**Adjusting biaxial strain in the (0001) plane to reach a chosen Fermi velocity for Ti2CN (R-3m)**

For Ti2CN (R-3m), at which biaxial strain in the (0001) plane does the Fermi velocity come to 6.069 ×10⁵ m/s within 0.009 ×10⁵ m/s? This is settled by LDA calculations in Quantum ESPRESSO. For reference, the available settings are 0, +0.75, +1.5 and +2.25 %, and no others.

A first calculation at 0 % comes out at 6.187 ×10⁵ m/s.

Value too high on the first run, at the limit of the range. With only one side left to try, +1.5 % is the obvious next step. It returns 6.065 ×10⁵ m/s. That is within the tolerance of the target, so the search stops here after two runs.